Among 9 sheets that contain chlorine, the search looks for an ionisation energy of 8.04 eV, allowing 0.05 eV. Each candidate is calculated separately with r2SCAN+D3(BJ) in GPAW. Before these calculations, all structures had been relaxed with PBE+D3(BJ). The table lists the band gap of every candidate, taken from earlier calculations.

```
candidate                           form  band gap (eV)
Al2PCl                          2 layers            0.9
ZnCl2                           2 layers            4.7
CaCdCl4                         2 layers            4.6
CdCl2                           5 layers            4.2
Mg2ZnCl6                    single layer            5.8
ZnCdCl4                         2 layers            4.6
CuCl2                           2 layers            0.7
CaCl2      parallel, Cl over a deeper Cl            6.1
MgZnCl4                         2 layers            5.2
```

The choice of the next candidate follows a trend from earlier results for sheets that contain chlorine: where the band gap is larger, the ionisation energy is mostly higher as well. Run 1: Al2PCl, with an ionisation energy of 6.30 eV. The result falls short of the target. Next comes MgZnCl4, whose band gap is larger at 5.2 eV. Result: 8.28 eV. A straight line through the last two results puts the target at a band gap of about 4.7 eV. Of the remaining candidates, ZnCl2 comes nearest (4.7 eV) and gives 8.05 eV. The crystal meets the criterion, so no further candidate is needed. Total: three runs.